# Which thickness of a film with (110) faces brings GaN (zinc blende) to the wanted mean nearest-neighbour distance

Here is how I looked for the thickness of a film with (110) faces that brings the mean nearest-neighbour distance of GaN (zinc blende) to 1.9218 Å, within 0.0010 Å. All runs used PBE in Quantum ESPRESSO. The setup allows runs at 4.8, 6.4, 8 and 9.7 Å, but not at any other setting.

At 4.8 Å, the first result was 1.8933 Å.

After the first result came back too low at an end of the range, the search could only go one way. 8 Å was next in line and returned 1.9222 Å. Since that falls inside the tolerance, no further runs were needed. In total it took two runs.